The density of states near the Fermi level of HfC (rock salt) as a function of share of C replaced by F

We search for the share of C replaced by F that brings the density of states near the Fermi level of HfC (rock salt) to 0.130 states/eV per atom within 0.004 states/eV per atom, using r2SCAN in the unnamed code. Runs are available at 0, 3.7, 6.25 and 12.5 % and at no other setting.

The first run, at 6.25 %, gives 0.180 states/eV per atom.
Too high so far. Lacking a direction from a single run, we calculate at 12.5 % and obtain 0.219 states/eV per atom.
The value moves away from the target, so the next run lies on the other side, at 3.7 %, and yields 0.150 states/eV per atom.
From the last two runs, a linear estimate puts the target at about 1.1 %. The run at 0 %, the nearest available setting, returns 0.130 states/eV per atom.
The value is close enough to the target, so the search concludes after four runs.